**Choosing the pressure that gives Pd (fcc) a target lattice parameter a**

We want the pressure that brings the lattice parameter a of Pd (fcc) to 3.7964 Å, with a tolerance of 0.0060 Å. To find it, we run calculations with PET-MAD-S 1.6 in UPET 0.3.1 at several settings. Only the settings 0, 5, 10, 15 and 20 GPa are open to us, so we work with these.

At 10 GPa, the first calculation gives 3.8418 Å. The current value is too high, and pressure usually shortens the lattice parameters. Both together point to 15 GPa as the next setting. Running it gives 3.8168 Å. From the last two results, a straight line suggests about 19.1 GPa. So we try 20 GPa, the nearest available setting. The result is 3.7946 Å. This meets the target of 3.7964 Å within the tolerance, which took three runs in all.